## Finding a density match among crystals that contain ruthenium

Target: density of 14.032 g/cm³, tolerance 0.300 g/cm³, among 14 crystals that contain ruthenium. Density is computed per candidate, using PW91 in VASP 6.6.1. Mean atomic mass, already available, per candidate:

```
candidate         structure  mean atomic mass (u)
LiGa2Ru             Heusler                    62
RuW                  P4/mmm                   142
Al4CuRu              P4/nmm                    45
HfRuN2                P-6m2                    77
Ba2LaRuO6               R-3                    61
GaRu              CsCl type                    85
Ru2W                 I4/mmm                   129
RuO2                 rutile                    44
AlRu              CsCl type                    64
TiAl2Ru3              P-3m1                    68
BaRuO3     cubic perovskite                    57
Ba2NbRuO6             Fm-3m                    56
FeRu              CsCl type                    78
LaRu2Si2             I4/mmm                    79
```

The choice follows a trend seen before in crystals that contain ruthenium. A higher mean atomic mass there mostly means a higher density. GaRu is run first and gives 10.173 g/cm³. This lies below the target. A crystal with a higher mean atomic mass is tried next: Ru2W, at 129 u. The result is 13.961 g/cm³. The result is close enough to 14.032 g/cm³, so this crystal is the one. Search finished.